# Searching crystals that contain sulfur for a target formation energy

Here we go through 9 crystals that contain sulfur, calculating the formation energy of one at a time with r2SCAN in VASP 6.6.1, until one reaches -1.22 eV/atom within 0.03 eV/atom.

For guidance, the table below gives the known mean atomic mass of each candidate.

| candidate | structure | mean atomic mass (u) |
|---|---|---|
| AuIrS2 | R-3m | 113.3 |
| Mg3HgSe2S2 | Pmm2 | 61.9 |
| Zn6Te3Se2S | P3m1 | 80.4 |
| Sn4Te3S | Pm-3m | 111.2 |
| CdCu2SnSe2S2 | Pc | 72.5 |
| Pb8Te3SeS4 | Pm | 140.5 |
| Tl3AsS3 | R3m | 112.0 |
| Pr2SO2 | P-3m1 | 69.2 |
| SrMoS4 | I4_1/a | 52.0 |

Earlier results for crystals that contain sulfur show that those with a higher mean atomic mass mostly have a higher formation energy. This guides the choice of candidates.

For AuIrS2, the first candidate, the formation energy is -0.44 eV/atom. The result is above the target. Next is Zn6Te3Se2S, with a lower mean atomic mass of 80.4 u, which gives -0.68 eV/atom. This is too high, so we go to a crystal with a lower mean atomic mass: Mg3HgSe2S2, whose mean atomic mass is 61.9 u. It gives -1.21 eV/atom. That meets the target: Mg3HgSe2S2, with -1.21 eV/atom, found after three runs.